At what strain along [001] under uniaxial stress does the volume per atom of MgVAsO6 (Cm) come to 12.15 Å³, within a tolerance of 0.01 Å³? This is settled by calculations at the r2SCAN level in VASP 6.6.1. Calculations are, however, available only at -0.75, 0, +0.75 and +1.5 %, so the answer must be drawn from these settings alone.

Starting at 0 %, one obtains 12.20 Å³.

Because stretching a crystal usually gives it more volume, a value that is too high indicates which side of the range to explore. The next run, at -0.75 %, yields 12.15 Å³.

The target of 12.15 Å³ is thereby met to within the tolerance, and the search stops here.